The task is to find, among 12 crystals of space group P2_1/m, a crystal whose volume per atom is 19.8 Å³. A deviation of 0.6 Å³ is allowed. The calculations use optB88-vdW in CP2K, one crystal after another. The mean atomic mass is known in advance for each crystal. Here are the values.

```
candidate,mean atomic mass (u)
Si2SnN4,33
Mo2SeS3,61
BaCSIN,64
Mo2Te3Se,109
HfSeS,97
ZrSeS,67
HfSi2N4,42
HfTiN2Cl2,54
Si2PbN4,46
GeSnTe,106
Si2GeN4,26
HfTiBr2N2,69
```

Among crystals of space group P2_1/m, a higher mean atomic mass mostly goes with a larger volume per atom. This is known from earlier results, and it guides our choice.

The search begins with Si2PbN4, which gives 13.3 Å³. The result lies below the target. So we turn to HfTiBr2N2, which has a higher mean atomic mass of 69 u. Its value is 19.9 Å³. This crystal is the one we were looking for.